The pressure at which TiVSi4 (F222) reaches a given density

To find the pressure at which TiVSi4 (F222) has a density of 4.482 g/cm³ (within 0.008 g/cm³), calculations were run with PBE using GPAW. The data set contains runs for 0, 1.5, 3 and 6 GPa, and for no other settings.

Starting at 0 GPa, the calculation gives 4.325 g/cm³. So far the value is too low. It is known that pressure raises the density. This points to 3 GPa as the next setting, and the run there gives 4.407 g/cm³. A straight line through the last two runs reaches the target at about 5.7 GPa. The nearest available setting is 6 GPa, which gives 4.483 g/cm³. Since this falls within the tolerance, the search is complete.